## Selecting a crystal with a set minimum direct gap from crystals that contain aluminium

Goal: a minimum direct gap of 2.11 eV, within 0.10 eV, among 15 crystals that contain aluminium. One candidate per run, calculated with G0W0@PBE in ABINIT 10.8.3. Geometries were relaxed with PBEsol in a preceding step. Each candidate is listed with its known mean atomic mass:

```
candidate,mean atomic mass (u)
InAlN2 (P-4m2),42.45
Al2AsP (P3m1),39.96
TaAlO4 (P-4m2),45.32
MgAl2C2 (P-3m1),20.46
Al3SbAs2 (P3m1),58.76
Al3SbAsP (Cm),51.43
Al2GaN3 (P-3m1),27.62
GaAlSb2 (P3m1),85.06
GaAlP2 (P3m1),39.66
Al2AsP (P-4m2),39.96
ScAlN2 (P-4m2),24.99
Al2SbAs (P-4m2),62.66
SrAlSiH (P3m1),35.92
BaAlGeH (P3m1),59.49
ScAlN2 (R-3m),24.99
```

In earlier results on crystals that contain aluminium, mean atomic masses and minimum direct gaps mostly move in opposite directions, a higher mean atomic mass going with a smaller minimum direct gap. The search relies on this.

Starting with Al3SbAsP, the result is 1.48 eV.

This is too low, so the next candidate has a lower mean atomic mass: InAlN2, with 42.45 u. It gives 2.03 eV.

This crystal is the one sought, and the search ends.